Finding a crystal with the wanted longitudinal speed of sound among crystals of space group F-43m

The question was which of 14 crystals of space group F-43m had a longitudinal speed of sound of 6.64 km/s, within 0.20 km/s. I calculated the longitudinal speed of sound for one candidate at a time with PBEsol in VASP 6.6.1.

For each candidate, the volume per atom from earlier calculations is shown in the table.

```
candidate    volume per atom (Å³)
ZnCoRuGe                     12.3
LiMgRhSn                     16.0
Zr5SiN8                      12.5
BaSrHfTiO6                   13.1
TiTaW2                       16.1
SiGeO4                       18.9
Be5Co                         7.9
TiAlFeCo                     11.8
PtTeS                        24.6
CsRbAgSbCl6                  29.2
MgSc4ZnO8                    11.8
ZnIn4CdO8                    13.4
HfSiO4                       23.0
LiMgPtSn                     16.5
```

I relied on a trend seen in earlier results for crystals of space group F-43m: a larger volume per atom mostly came with a lower longitudinal speed of sound. The search began with Be5Co, for which I got 9.67 km/s. That was too high, so I took a crystal with a larger volume per atom next: LiMgPtSn, with a volume per atom of 16.5 Å³. It gave 4.27 km/s. A linear estimate from the previous two results put the target at a volume per atom near 12.7 Å³. Next was Zr5SiN8, whose volume per atom of 12.5 Å³ was the closest left, and it came out at 7.77 km/s. The last two points, on a straight line, pointed to a volume per atom of about 13.8 Å³. Among the remaining crystals, ZnIn4CdO8 with 13.4 Å³ was closest. It gave 5.58 km/s. The result was below the target, so the next candidate needed a smaller volume per atom. I chose BaSrHfTiO6 (13.1 Å³), which gave 6.82 km/s. That matched the target of 6.64 km/s within the tolerance, which made this crystal the answer.